The aim is to find, among 12 crystals of four elements, one with an effective electron mass of 0.174 mₑ to within 0.020 mₑ. I compute the effective electron mass for one candidate at a time using r2SCAN in VASP 6.6.1. The band gap of each candidate is known from earlier calculations and is listed in the table below.

\begin{tabular}{lrr}
\hline
candidate & structure & band gap (eV) \\
\hline
ZrSi2GeO8 & P3 & 5.270 \\
YScInN3 & Pm & 1.588 \\
CdPb3Te2Se2 & P2\_1/m & 0.776 \\
Ba3Nb2SnO9 & P6\_3/mmc & 2.042 \\
Sc2AlInN4 & P3m1 & 2.111 \\
Ba2SrHf3O9 & Cmmm & 4.216 \\
Ba3HfSnO7 & I4mm & 3.587 \\
RhIrSb2Se2 & P2\_1 & 0.964 \\
ZnCd2HgS4 & Cm & 1.210 \\
MgZn3Te2S2 & P3m1 & 1.020 \\
Y3GaCu4O8 & C2/m & 1.704 \\
AlGa3Cu4O8 & C2/m & 1.522 \\
\hline
\end{tabular}

In earlier results for crystals of four elements, candidates with a larger band gap mostly showed a larger effective electron mass. I choose the next candidate accordingly. I begin with Y3GaCu4O8 and find an effective electron mass of 0.671 mₑ. With the result above the target, I move to CdPb3Te2Se2, whose band gap of 0.776 eV is smaller. The calculation gives 0.170 mₑ. This crystal matches the target of 0.174 mₑ within the tolerance, so it is the one I was looking for. The search took two runs.